### Locating the pressure that sets the density of Ti2Si3C5 (P3m1)

The aim was to find the pressure that brings the density of Ti2Si3C5 (P3m1) to 3.63 g/cm³, within 0.01 g/cm³. The calculations used SevenNet-0 in SevenNet 0.13.0. No setting other than 0, 5, 10 and 20 GPa is accessible to the calculations.

We started at 0 GPa and obtained 3.48 g/cm³. So far the result is too low. It is known that pressure raises the density. The search therefore moves to 10 GPa. There the value is 3.64 g/cm³. This meets the tolerance. In total, the search required two runs. An interpolation between the runs places the exact value of 3.63 g/cm³ at about 9.37 GPa.